## Tuning the lattice parameter a of Mg3Zn5O8 (Pm) through the share of Mg replaced by Cd

At which share of Mg replaced by Cd does Mg3Zn5O8 (Pm) reach a lattice parameter a of 5.673 Å, within 0.010 Å? This is answered with r2SCAN calculations in VASP. Only the settings 0, 33.3, 66.7 and 100 % are available for calculation.

Starting at 66.7 %, the result is 5.754 Å.

Too high a value results. A second run at 33.3 % is made to find the direction and gives 5.667 Å.

The target is met within the tolerance. The search ends with this run.

Exactly 5.673 Å corresponds to about 35.6 % when interpolated between the runs.